At which biaxial strain in the (001) plane does the strain normal to the plane of Si7Sn (P-43m) reach -0.89 %, within 0.08 %? We answer this with calculations using LDA in SIESTA 5.4.2. Runs are available at -1, -0.5, +0.5 and +1 % and at no other settings.

Starting at -1 %, the calculation returns 0.83 %.

Our current value is too high. Because a crystal that is stretched in a plane usually gets thinner across it, the next run uses +0.5 %, and the result is -0.42 %.

From a linear estimate through the last two runs we get about +1.06 %, so we run at the nearest available setting, +1 %. It gives -0.85 %.

That is within the tolerance, and no further runs are needed.

For reference, here are all the runs from this section, in the order they were carried out.

| strain (%) | normal strain (%) |
|---|---|
| -1 | 0.83 |
| 0.5 | -0.42 |
| 1 | -0.85 |